We search 8 single layers for an ionisation energy of 6.50 eV, allowing 0.09 eV. The ionisation energy of each candidate is computed separately with HSE06 in the unnamed code. Before these calculations, all structures were relaxed with a different method, PBE+D3(BJ). Earlier calculations already provide the band gap for every candidate, listed here.

\begin{tabular}{lr}
\hline
candidate & band gap (eV) \\
\hline
GaS & 3.5 \\
WMoS4 & 2.3 \\
InSe & 2.5 \\
Sb2Te3 & 1.1 \\
Y2Te2Se & 1.4 \\
Zr2TiSnN4Cl4 & 2.5 \\
ZrSnS4 & 1.1 \\
Sb2Te2Se & 1.0 \\
\hline
\end{tabular}

The choice is guided by earlier results for single layers: where the band gap is larger, the ionisation energy is mostly higher as well. The first result, for Y2Te2Se, is 6.25 eV. The value is short of the target, so we pick WMoS4, whose band gap is larger at 2.3 eV. The calculation gives 6.24 eV. The result for WMoS4 moved away from the target, against the rule of thumb, so the band gap is not all that counts. The search continues. To raise the value, the next candidate has a larger band gap. This is InSe at 2.5 eV, giving 6.55 eV. This is within the tolerance, so this crystal is the one sought.